Locating the biaxial strain in the (010) plane at which Ba3SrMo4O16 (P1) reaches a set density

The task is to find the biaxial strain in the (010) plane that puts the density of Ba3SrMo4O16 (P1) at 4.915 g/cm³, with a tolerance of 0.006 g/cm³. We calculate with PET-OMAD-S, using UPET. The available settings are -0.75, 0, +0.75 and +1.5 %. There are no runs at any other setting.

First run, at 0 %: 4.950 g/cm³. The value so far is too high. Since stretching a crystal usually lowers its density, the next setting to try is +0.75 %, on the side that this points to. It gives 4.913 g/cm³.

Inside the tolerance. The search finishes after two runs. For exactly 4.915 g/cm³, interpolation between runs gives about +0.709 %.